Which of these 10 crystals of space group R-3m has a formation energy of −0.757 eV/atom, within 0.050 eV/atom? To answer that, the candidates were calculated one at a time with PBEsol in Quantum ESPRESSO.

The mean atomic mass of every candidate was known beforehand. Here it is:

| candidate | mean atomic mass (u) |
|---|---|
| Zr3HfS8 | 59.1 |
| Ni2PdPt | 104.7 |
| Zr3Ta5C8 | 79.7 |
| ZnNi3O4 | 38.2 |
| InCuCl4 | 53.4 |
| Ag3Au | 130.1 |
| TiCuS2 | 43.9 |
| Ba2MgB2O6 | 37.9 |
| K4SeS | 44.6 |
| CdNiO2 | 50.8 |

The choice is guided by earlier results for crystals of space group R-3m: in those, a higher mean atomic mass mostly came with a higher formation energy.

The first candidate is K4SeS, and its formation energy comes out at −1.083 eV/atom. Too low, so the next choice is a crystal whose mean atomic mass is higher. That is InCuCl4, at 53.4 u, and it comes out at −0.694 eV/atom. Drawing a straight line through the last two points, the target should lie near a mean atomic mass of 52.0 u. The closest remaining candidate is CdNiO2 at 50.8 u, which gives −0.751 eV/atom. This crystal is the answer, since its result is within the tolerance of the target.